Which of 11 crystals of space group C2/m has a mean nearest-neighbour distance of 2.7551 Å, within 0.0090 Å? We calculate the mean nearest-neighbour distance of one candidate at a time with EAM in LAMMPS. For each candidate, the table lists the mean atomic mass, which is known beforehand.

```
candidate   mean atomic mass (u)
Fe2CoNi4Pd                  64.0
Fe2PdPt                    103.3
FeCo6Pt7                   126.8
CoNi2Pt3                   126.9
AgAu6                      184.2
Al7Co                       31.0
Ta2WMo2                    147.5
Ni3Pt2                     113.2
NiCu2Pt                     95.2
Pt6WMo2                    171.8
W2Mo                       154.5
```

The search draws on a trend in earlier results for crystals of space group C2/m. Those with a higher mean atomic mass mostly show a larger mean nearest-neighbour distance.

The search starts with Fe2CoNi4Pd. Its mean nearest-neighbour distance is 2.5490 Å.

The result falls short. The next candidate, Ta2WMo2, has a higher mean atomic mass of 147.5 u and yields 2.7525 Å.

With that, the search finds its crystal and ends.